It is to be found which of 16 crystals of space group P-43m reaches a transverse speed of sound of 5.6 km/s to within 0.2 km/s. For this, PBEsol calculations in VASP are run on one candidate at a time.

For all candidates, the mean atomic mass is known in advance. The values are given in the following table.

```json
[
  {"candidate": "HfTi3Ni4Sn4", "mean atomic mass (u)": 86.0},
  {"candidate": "Cd4TeSe3", "mean atomic mass (u)": 101.8},
  {"candidate": "YGa3N4", "mean atomic mass (u)": 44.3},
  {"candidate": "Ti4Ni4SiGe3", "mean atomic mass (u)": 56.0},
  {"candidate": "Na3CaBiSe4", "mean atomic mass (u)": 70.4},
  {"candidate": "Nb4Co4Si3Ge", "mean atomic mass (u)": 63.7},
  {"candidate": "Zn4TeSe3", "mean atomic mass (u)": 78.3},
  {"candidate": "Si3C5", "mean atomic mass (u)": 18.0},
  {"candidate": "Na5Li3Te4", "mean atomic mass (u)": 53.8},
  {"candidate": "Mg3PbSe4", "mean atomic mass (u)": 74.5},
  {"candidate": "B4AsN3", "mean atomic mass (u)": 20.0},
  {"candidate": "Ge3C5", "mean atomic mass (u)": 34.7},
  {"candidate": "Be3HgTe4", "mean atomic mass (u)": 92.3},
  {"candidate": "LuY3Pt4Sb4", "mean atomic mass (u)": 142.4},
  {"candidate": "W3SiC4", "mean atomic mass (u)": 78.5},
  {"candidate": "MgBe3Te4", "mean atomic mass (u)": 70.2}
]
```

In choosing candidates, use is made of earlier results for crystals of space group P-43m, in which a lower transverse speed of sound was mostly found where the mean atomic mass was higher. A first calculation was made for Be3HgTe4, giving 2.1 km/s. Since the result was too low, YGa3N4 was chosen next for its lower mean atomic mass of 44.3 u. A value of 3.1 km/s was obtained. The value is too low. The search moves to a lower mean atomic mass. For Si3C5, with 18.0 u, the result is 8.2 km/s. Drawing a straight line through the last two results gives a mean atomic mass of about 31.4 u for the target. Among those left, Ge3C5 (34.7 u) is nearest, and it yielded 5.7 km/s. This is the crystal that was looked for, and no further candidates are examined. In total, four runs were required.